Here the mean nearest-neighbour distance of Na2TeO3 (Pma2) should come out at 2.028 Å, within 0.001 Å. The unknown is the strain along [100] under uniaxial stress. We search for it with PBEsol runs in the unnamed code. Calculations can be run at -0.75, 0, +0.75 and +1.5 %, and at no other setting.

The first run is at 0 %. It gives 2.032 Å.

So far the value is too high. Since stretching a crystal usually moves its atoms apart, the search moves to -0.75 %. The result is 2.026 Å. We stop here with no setting found. Between the neighbours -0.75 % and 0 %, the results straddle 2.028 Å. Neither is within the tolerance. -0.75 % is nearest, giving 2.026 Å. A straight line through both results hits the target at around -0.50 %.